The question to be answered is which of 11 crystals that contain lanthanum has an elastic constant C11 of 75 GPa, within 9 GPa. The elastic constant C11 is calculated for one candidate at a time with PBEsol in VASP. Earlier calculations provide the mean nearest-neighbour distance for every candidate, as given in the following table.

| candidate | structure | mean nearest-neighbour distance (Å) |
|---|---|---|
| LaZnPd2 | P6_3/mmc | 2.72 |
| La2SnPbO6 | R-3 | 2.18 |
| NaLaSn2O6 | P4/mmm | 2.18 |
| LaAg3 | Fm-3m | 3.05 |
| LaLuSc2O6 | R3 | 2.10 |
| LaSc2S4Cl | P4/mmm | 2.53 |
| LaAlHg2 | Heusler | 3.13 |
| LaLuO3 | P6_3/mmc | 2.21 |
| La3InN | Pm-3m | 2.74 |
| La2LuYO6 | P3m1 | 2.28 |
| SrLaTiAlO6 | F-43m | 2.06 |

The selection is guided by earlier results for crystals that contain lanthanum, in which a larger mean nearest-neighbour distance mostly accompanies a lower elastic constant C11.

The search is begun with La3InN, for which 143 GPa is obtained.

Since the result exceeds the target, the next candidate should have a larger mean nearest-neighbour distance. LaAg3 is chosen (3.05 Å), and 79 GPa is obtained.

This crystal meets the target within the tolerance, and no further candidates are examined after two runs.